We seek, among 11 crystals of three elements, one with a density of 2.6 g/cm³ (tolerance 0.2 g/cm³). Candidates are calculated one by one with PBEsol in VASP.

The candidates are listed below with their mean atomic mass, which is known beforehand.

```
candidate  structure  mean atomic mass (u)
Ti4VN5          Immm                    31
TaMo2B6       P6/mmm                    49
GaSb4N5          R3m                    63
Al2PN            R3m                    25
Zn3Pt3Ge2        R3m                   116
HfNb3N4         Pmm2                    64
Mg4AgAs3       P-6m2                    54
YNi3Rh2       P6/mmm                    78
ZrGeO4         I-4m2                    38
Rb3CuO2       P2_1/c                    59
VAg4O4           I-4                    61
```

Earlier results suggest that, for crystals of three elements, a higher mean atomic mass usually comes with a higher density, so we choose accordingly.

Candidate 1 is ZrGeO4, with a density of 5.1 g/cm³. Above target, so the next candidate has a lower mean atomic mass. This is Al2PN, at 25 u, giving 2.7 g/cm³. This crystal therefore meets the requirement, which ends the search.